## Finding the biaxial strain in the (001) plane that gives Mg2ZnCdSeS3 (Cm) a set band gap

At which biaxial strain in the (001) plane does the band gap of Mg2ZnCdSeS3 (Cm) come to 1.74 eV, within 0.01 eV? We find out with LDA in CP2K. We can run the calculation only at -2.4, -1.2, 0, +1.2 and +2.4 %.

The search starts at 0 %, with a result of 1.82 eV. This is above the target. We do not yet know the direction, so a second run at -2.4 % follows. It yields 1.87 eV.

The step makes things worse. We reverse and try +1.2 %. This gives 1.74 eV. This is close enough. We end the search here.